## Finding the biaxial strain in the (001) plane at which FeCo6Pt7 (P4/mmm) reaches a target mean nearest-neighbour distance

For FeCo6Pt7 (P4/mmm), which biaxial strain in the (001) plane brings the mean nearest-neighbour distance to 2.6219 Å, within 0.0006 Å? We calculate it with EAM, using LAMMPS. The available runs are at -1.5, -1, -0.5 and 0 % only.

At 0 % the result is 2.6140 Å.
The first run used a setting at the end of the range. Its result was too low. Only settings on one side remain. The next run uses −1 %. It gives 2.6206 Å.
That step went the right way but not far enough, so we go on to −1.5 %. It gives 2.6237 Å.
The target 2.6219 Å falls between the results for −1.5 % and −1 %, which sit next to each other in the list of settings. Both miss the tolerance. The best we can do is −1 %, with 2.6206 Å. Interpolating linearly, the target would be hit at about −1.21 %.